**Screening crystals of space group P4/mmm by volume per atom**

Find one of 16 crystals of space group P4/mmm whose volume per atom is 9.25 Å³, within 2.00 Å³. You compute the candidates one after another using PET-MAD-S 1.6 in UPET. The table gives the mean atomic mass, already known, for every candidate.

```
candidate   mean atomic mass (u)
Sc2AlN3                    26.49
CaAg2IN                    79.34
Sr2HfTiO6                  49.76
HgGeTeS                   108.22
MgScNO                     24.82
NbCu2Pt                   103.77
Cs2AgSbBr6                 97.49
In2SbAs                   106.58
Na2CaZnF6                  26.54
ScHfN2                     62.87
NbCo6W                     78.79
Al2RhRu                    64.49
Ba2HfTiO6                  59.70
Li2SnPbI6                 110.12
Ba2NaTlI6                 126.34
SrPdO2                     56.51
```

We pick candidates with a simple rule that holds for crystals of space group P4/mmm: a higher mean atomic mass usually comes with a larger volume per atom.

1. The search begins with SrPdO2. The calculation yields a volume per atom of 14.09 Å³.
2. Too high, so you choose Sr2HfTiO6, whose mean atomic mass is lower at 49.76 u. The calculation gives 12.93 Å³.
3. The last two points suggest, on a straight line, a mean atomic mass of roughly 28.35 u. Among the remaining crystals Na2CaZnF6 is closest, at 26.54 u. Its result is 14.84 Å³.
4. Contrary to the rule, Na2CaZnF6 moves away from the target. So the mean atomic mass is only part of the picture, and the search goes on. To bring the value down, you take MgScNO, with a lower mean atomic mass (24.82 u), and obtain 10.51 Å³.

The value is close enough to 9.25 Å³, so this crystal is the answer.